### Share of P replaced by As and the entropy at 298 K of LiZnP (half-Heusler)

This section asks one question. What share of P replaced by As gives LiZnP (half-Heusler) an entropy at 298 K of 25.70 J/(K·mol of atoms), within 0.30 J/(K·mol of atoms)? Runs with PBEsol in VASP settle it. The calculations can be done at 0, 25, 50, 75 and 100 % only.

The search begins at 100 %, with a result of 29.75 J/(K·mol of atoms). The search started from an extreme setting. That run gave a value that was too high. All remaining settings therefore lie on one side. The next choice was 75 %, which gave 28.40 J/(K·mol of atoms). The last two runs suggest, on a straight line, about 25 %. So the next run is at 25 %, the nearest setting. It gives 25.80 J/(K·mol of atoms). This matches the target within the tolerance, so the search ends after three runs.